For GaN (wurtzite), the share of N replaced by P is sought at which the transverse speed of sound amounts to 3.55 km/s, with a tolerance of 0.01 km/s. Calculations with PBEsol in the unnamed plane-wave code serve to find it. The settings open to calculation are restricted to 0, 16.7, 66.7, 83.3 and 100 %.

The search is begun at 16.7 %, where 3.99 km/s is obtained. The value obtained is too high. To establish which way to go, a further run is carried out at 0 %, which yields 4.19 km/s. From a straight line through the two most recent results, the target is expected at about 53 %. At 66.7 %, the closest setting available, 3.66 km/s is obtained. If the last two runs are joined by a straight line, the target is reached at about 81 %. The nearest setting that can be used is 83.3 %, where the value is 3.58 km/s. The change was in the right sense but insufficient. A run further on, at 100 %, follows and yields 3.55 km/s. With this result the target of 3.55 km/s is reached within the tolerance, and the search is ended.